Which of the arsenic-doped crystals has the change in volume per atom we are after?

The task is to find, among 11 arsenic-doped crystals, a crystal whose change in volume per atom is 1.34 % within 0.20 %. We use MACE-MPA-0+D3(BJ) in MACE 0.3.16 and calculate one candidate after the other. From earlier calculations we already know the distance to the site's neighbours of every candidate. Here they are:

| candidate | crystal structure | defect | mean distance to neighbours (Å) |
|---|---|---|---|
| Cd3TeSeS | Cm | As-doped, cell of 24 atoms | 2.571 |
| W2SeS3 | Cm | As-doped, cell of 36 atoms | 2.528 |
| ZnCdSeS | P3m1 | As-doped, cell of 32 atoms | 2.503 |
| MoTeSe | P-6m2 | As-doped, cell of 24 atoms | 2.552 |
| TiSn2Se6 | P-3m1 | As-doped, cell of 36 atoms | 2.691 |
| SbSI | Pnma | As-doped, cell of 24 atoms | 2.720 |
| GaAlN2 | Cm | As-doped, cell of 36 atoms | 2.262 |
| Zr2HfSeS5 | P3m1 | As-doped, cell of 36 atoms | 2.731 |
| Zr3Se4S2 | P-3m1 | As-doped, cell of 36 atoms | 2.675 |
| GaIn7TeSe7 | P3m1 | As-doped, cell of 64 atoms | 2.609 |
| Ba2HfTiO6 | P4mm | As-doped, cell of 30 atoms | 2.515 |

Among arsenic-doped crystals, earlier results show the change in volume per atom mostly falling as the distance to the site's neighbours rises: a larger distance to the site's neighbours usually means a smaller change in volume per atom. This guides the search.

The first candidate is As-doped SbSI, and its change in volume per atom comes out as 0.78 %.

The result is below the target. We therefore pick a crystal with a smaller distance to the site's neighbours, As-doped TiSn2Se6 (2.691 Å), and get −1.69 %.

This goes against the rule of thumb: As-doped TiSn2Se6 takes us further from the target. Clearly the distance to the site's neighbours is not the only factor, and the search goes on. We need a higher result, which points to a smaller distance to the site's neighbours. As-doped MoTeSe, with 2.552 Å, gives −0.64 %.

A straight line through the last two results puts the target at a distance to the site's neighbours of about 2.290 Å. Of the remaining candidates, As-doped GaAlN2 (2.262 Å) comes nearest, and it gives 4.84 %.

A linear estimate gives a distance to the site's neighbours of about 2.447 Å for the target. The nearest remaining candidate is As-doped ZnCdSeS (2.503 Å), which gives 1.24 %.

This is within the tolerance, so this crystal is the one we were looking for.